Our aim is to find the biaxial strain in the (100) plane at which Mg2SiSnN4 (I-4) has a density of 4.42 g/cm³, within 0.01 g/cm³. To this end we carry out a series of PBEsol calculations in VASP 6.6.1. We should keep in mind that runs are possible only at -3, -1.5, 0, +1.5 and +3 %.

Our first run is made at 0 % and returns 4.28 g/cm³. So far the result is too low. Physics tells us that stretching a crystal usually lowers its density, and following that hint we move to -3 %, where the value comes out at 4.42 g/cm³. Since this is within the tolerance of the target, the search ends at this point.